### Finding the strain along [100] under uniaxial stress at which Hf2Ni2Si3Ge (Pm) reaches a target mean nearest-neighbour distance

To find the strain along [100] under uniaxial stress that brings the mean nearest-neighbour distance of Hf2Ni2Si3Ge (Pm) to 2.4230 Å (tolerance 0.0006 Å), we ran a series of PBE calculations in VASP 6.6.1. Within this study, runs can be made at -2, -1, 0, +1 and +2 % and at no other setting.

We started at -1 %, which gives 2.4276 Å.

At this stage the result was too high. It is known that stretching a crystal usually moves its atoms apart, so -2 % was chosen next, giving 2.4229 Å.

Since this result is within the tolerance, no further runs were needed. In total, the search took two runs.

Between the runs, interpolation places 2.4230 Å at about -1.98 %.